## Search over biaxial strain in the (100) plane for a target lattice thermal conductivity at 300 K of LiBeAs (P4/nmm)

It is to be determined at which biaxial strain in the (100) plane the lattice thermal conductivity at 300 K of LiBeAs (P4/nmm) is 15 W/(m K), with a tolerance of 1 W/(m K). PBEsol calculations in GPAW are used for this. Calculations can be carried out only at the following settings: -3, -1.5, 0, +1.5 and +3 %.

A first run was made at −1.5 %, giving 12 W/(m K).

As the value is too low and the direction could not yet be judged, a second run was carried out at +1.5 %. A value of 8 W/(m K) was obtained.

The linear estimate based on the last two runs is about −3.8 %. Since −3 % is the nearest available setting, it was chosen, giving 15 W/(m K).

The value is accepted, since it falls within the tolerance of the target. The search ends after three runs.